**Searching over biaxial strain in the (001) plane for a target in-plane stress in Zn2Al5 (C2/m)**

At which biaxial strain in the (001) plane does the in-plane stress of Zn2Al5 (C2/m) come to 2.453 GPa, within 0.300 GPa? I answered this with r2SCAN calculations in the unnamed code. The settings are limited to -3, -1.5, +1.5 and +3 %, so any run has to use one of them.

I started at -1.5 %, which gave -1.865 GPa. The value so far is too low. Since more stretching needs more tensile stress, I moved to +3 %, which gave 4.414 GPa. A straight line through the last two runs reaches the target at about +1.6 %. The nearest setting available is +1.5 %, and it gave 2.312 GPa. Since this lies within the tolerance, no further runs were needed. The search took three runs in total.